Calculations with PBEsol in VASP 6.6.1 were used to determine at which pressure the density of Ge6O (P-31m) comes to 6.67 g/cm³, within 0.06 g/cm³. Runs are available at 0, 5, 10 and 20 GPa and at no other settings, which means the setting in question can only be one of these.

Starting at 0 GPa, the calculation gives 6.31 g/cm³. It is known that pressure raises the density. With the current value too low, this pointed the search toward 5 GPa, and the run there gave 6.68 g/cm³. The result is within the tolerance of the target, which concludes the search.